The biaxial strain in the (001) plane is varied until the mean nearest-neighbour distance of Rb2TeCl6 (Fm-3m), calculated with AM05 in SIESTA 5.4.2, lies within 0.002 Å of 2.832 Å. Calculations are available only at -3.6, -2.4, -1.2 and 0 %.

At -2.4 %, the first run gives 2.810 Å.

0 % comes next and gives 2.833 Å. It was chosen because the value so far is too low and stretching a crystal usually moves its atoms apart. The result is within the tolerance, and no further run is needed.